## Finding the number of layers at which HfSe2 (CdI2 type) reaches a wanted band gap

Problem: at which number of layers does the band gap of HfSe2 (CdI2 type) reach 1.028 eV, within 0.009 eV? I answer this with HSE06 calculations in VASP 6.6.1. The structures used here had already been relaxed with PBE+D3(BJ). The settings available to me are 1, 2, 3 and 4 layers, and nothing in between.

I start at 2 layers, which gives 1.096 eV. Since the result is too high and a single run shows no direction, I add a run at 1 layer. It yields 1.205 eV. That moved away from the target. I turn back and run at 3 layers, which gives 1.048 eV. That moved toward the target but fell short. I continue to 4 layers and get 1.023 eV. This satisfies the tolerance, so no further run is needed.